Finding a crystal with a given minimum direct gap among crystals of three elements

Goal: a minimum direct gap of 2.581 eV, within 0.200 eV. Candidates: 14 crystals of three elements. Method: PBEsol in GPAW, one candidate per run.

The table below gives the volume per atom for each candidate. The values come from earlier calculations.

```
candidate  structure  volume per atom (Å³)
Mg2ZrO4         Imma                11.785
SiCO4         I4_1md                 9.598
Sr3GeS          P3m1                33.936
SiSn5C6         P31m                14.787
LuAsO4      I4_1/amd                12.671
Si3Ge2Sn        P3m1                23.135
HfSiO4      I4_1/amd                10.857
TlSbI4          Cmmm                44.296
BiPO4         I4_1/a                11.736
BaZrO3        I4/mcm                14.588
TaBiO4        I4_1/a                13.169
KYF4            R-3m                15.570
Rb5PBr2       P4/mmm                58.995
Mg2SnO4        I-42d                13.215
```

For crystals of three elements, those with a larger volume per atom mostly have a smaller minimum direct gap. This guides the choice. The calculation for SiSn5C6 comes first. It gives a minimum direct gap of 1.504 eV. The value is too low. A smaller volume per atom should help, so we try SiCO4 (9.598 Å³). It gives 4.807 eV. A linear estimate from the last two results gives a volume per atom of about 13.095 Å³. The closest remaining candidate is TaBiO4 (13.169 Å³). Its result is 3.397 eV. This is too high, so we need a larger volume per atom. BaZrO3 has 14.588 Å³. Its result is 3.170 eV. Step back over the results. The rule and the values so far bound the volume per atom from 14.588 Å³ to 14.787 Å³. No untried candidate fits inside these bounds. Best value reached: 3.170 eV, for BaZrO3. Runs made in total: four runs.